Which of the crystals that contain aluminium has the wanted shear modulus?

Which crystal has a shear modulus of 91.3 GPa, within 2.0 GPa? There are 11 crystals that contain aluminium to choose from. We calculate the shear modulus for one at a time, with PBE+D3 in SIESTA. We already know the formation energy of every candidate from earlier calculations. The values are as follows.

```
candidate	structure	formation energy (eV/atom)
Al3GaSb4	P-43m	-0.18
AlGa3Sb4	P-43m	-0.17
AlGaSbP	P3m1	-0.28
Al3InSb2As2	Cmm2	-0.27
Al5As3P2	R3m	-0.56
MgZnAl4O8	F-43m	-2.91
Al3As2P	Imm2	-0.55
Al2AsP	R3m	-0.56
Al2PN	R3m	-0.77
AlGa2InO6	R3	-2.06
AlGaSbAs	P3m1	-0.27
```

What do earlier results tell us? For crystals that contain aluminium, the shear modulus is mostly lower when the formation energy is higher. We pick candidates with this in mind.

1. We start with Al2PN. The result is 54.6 GPa.
2. We are too low. A crystal with a lower formation energy should help. AlGa2InO6 has −2.06 eV/atom and gives 90.6 GPa.

The search ends here, since this crystal is the one we looked for.